At which pressure does the shortest interatomic distance of MoS2 (3R-MoS2 type) come to 2.279 Å? The answer is found by calculations with PBEsol in the unnamed code. A deviation of up to 0.008 Å is accepted. The available settings are limited to -1, 0, 3, 7, 15, 30, 50, 75 and 100 GPa.

The first run is at 0 GPa. It gives 2.380 Å. The value so far is too high. Since pressure usually brings the atoms closer together, the next setting is taken from the side this points to. That setting is 7 GPa. It gives 2.360 Å. Fitting a straight line to the last two runs gives an estimate of 35.3 GPa. The run is made at 30 GPa, the nearest available setting. The result is 2.312 Å. The last two results define a straight line. This line meets the target at about 45.8 GPa. The next run uses the nearest setting, 50 GPa, and gives 2.282 Å. This meets the tolerance. The workflow ends the search.